This study searches for the share of Pt replaced by Cu that brings the lattice parameter a of Cd2Pt (antifluorite) to 6.41 Å, to within 0.01 Å, using HSE06 calculations in the unnamed code. Runs can be performed at 0, 25, 50, 75 and 100 %, and at no settings in between.

At 75 %, the first calculation gives a value of 6.32 Å.

As the result is too low and the direction of change is not yet known, we try 100 % next and obtain 6.29 Å.

According to a straight line through the previous two runs, the target lies at about 0 %. At 0 %, the setting closest to this, the calculation gives 6.41 Å.

The value is close enough to the target, and the search ends after three runs.